At which biaxial strain in the (010) plane does the volume per atom of Ti3NbO8 (P2/m) reach 11.168 Å³, within 0.020 Å³? I answered this with PBE calculations in VASP 6.6.1. I have -1, 0, +1 and +2 % to choose from when setting up runs, and nothing in between.

I began with 0 % and got 11.022 Å³. The result so far is too low. Since stretching a crystal usually gives it more volume, I moved to +2 %, which gives 11.322 Å³. A straight line through the last two runs reaches the target at about +1.0 %. The nearest setting available is +1 %, which gives 11.167 Å³. That is close enough to 11.168 Å³, so I ended the search here.